Selection among crystals that contain platinum by volume per atom

To identify which of 9 crystals that contain platinum has a volume per atom of 11.5 Å³ within 0.1 Å³, we compute the volume per atom of individual candidates sequentially with PBEsol in the unnamed plane-wave code. Known values of mean atomic mass for the candidates are given below.

<table>
<tr><th>candidate</th><th>mean atomic mass (u)</th></tr>
<tr><td>Fe5Co4Pt (P4/mmm)</td><td>71.0</td></tr>
<tr><td>Y2AlGaPt8 (Cmmm)</td><td>152.9</td></tr>
<tr><td>Pd4Pt (R-3m)</td><td>124.2</td></tr>
<tr><td>CuPtMo2 (P4mm)</td><td>112.6</td></tr>
<tr><td>Co3Pd2PtO6 (C2/m)</td><td>56.7</td></tr>
<tr><td>PtRhMo2 (P4mm)</td><td>122.5</td></tr>
<tr><td>CoPt3SiGe3 (Pm)</td><td>111.3</td></tr>
<tr><td>Ni2Pt2SiGe3 (Pm)</td><td>94.2</td></tr>
<tr><td>PdPt3Si4 (Cc)</td><td>100.5</td></tr>
</table>

Among crystals that contain platinum, previous calculations indicate that a higher mean atomic mass generally accompanies a larger volume per atom, and the selection is made accordingly.

The search starts with PdPt3Si4, which gives 14.8 Å³.

This result is too high, so a crystal with a lower mean atomic mass is chosen next: Co3Pd2PtO6, with a mean atomic mass of 56.7 u. It gives 10.1 Å³.

A straight line through the last two results places the target at a mean atomic mass of about 69.7 u. Among the remaining candidates, Fe5Co4Pt (71.0 u) comes closest and gives 11.5 Å³.

With this result, the desired crystal has been found after three runs in total.